Adjusting the share of N replaced by P to set the density of KNaPbN2 (P-4m2)

Calculations with PBE in CP2K were made to find at which share of N replaced by P the density of KNaPbN2 (P-4m2) would come to 4.539 g/cm³, with a tolerance of 0.060 g/cm³. Calculations could be performed at 0, 25, 50 and 100 %, and at these settings alone.

A first run was made at 25 %. It gave 4.190 g/cm³. As the result lay below the target and the direction was not yet known, a second run was made at 50 %. This gave 3.813 g/cm³.

A linear estimate from the last two runs placed the target near 2 %. The run was made at the nearest available setting, 0 %, and gave 4.504 g/cm³. The result was therefore close enough to the target of 4.539 g/cm³, and no further runs were made.